Among 12 crystals of space group P4mm that contain oxygen, one is to be found whose lattice parameter a equals 5.738 Å within a tolerance of 0.070 Å. The candidates are calculated one after another, with rSCAN in VASP 6.6.1. Below, each candidate is listed together with its known mean atomic mass.

| candidate | mean atomic mass (u) |
|---|---|
| Sr2ZrTiO6 | 41.0 |
| TiSbO3 | 43.5 |
| Ba2TiSnO6 | 53.7 |
| ZrSnO3 | 51.6 |
| HfPbO3 | 86.7 |
| BaSrTi2O6 | 41.7 |
| Ba2ZrTiO6 | 51.0 |
| ZrTiPb2O6 | 64.9 |
| BaTiO3 | 46.6 |
| ZrTiSn2O6 | 47.3 |
| LiNbO3 | 29.6 |
| Ba2SrTi3O9 | 43.3 |

Earlier results for crystals of space group P4mm that contain oxygen show that those with a higher mean atomic mass mostly have a larger lattice parameter a. This is used to guide the choice of the next candidate. A first calculation is made for LiNbO3, giving 3.927 Å. The value lies below the target. A candidate with a higher mean atomic mass is therefore needed, and Ba2TiSnO6, with 53.7 u, is calculated, giving 5.720 Å. This result is within the tolerance of the target, so the search among the crystals is complete.